Which strain along [001] under uniaxial stress gives C (diamond) a volume per atom of 5.551 Å³ within 0.005 Å³? Runs with GFN1-xTB in tblite 0.8.0 answer this. The available settings are limited to -0.8, 0, +0.8 and +1.6 %.

Starting at 0 %, the result is 5.566 Å³. Current value: too high. Because stretching a crystal usually gives it more volume, the search moves to -0.8 % and obtains 5.540 Å³. The available settings cannot reach 5.551 Å³ within tolerance. It falls between the results for the neighbours -0.8 % and 0 %, of which -0.8 % is nearer at 5.540 Å³. Linear interpolation suggests a setting of about -0.46 %.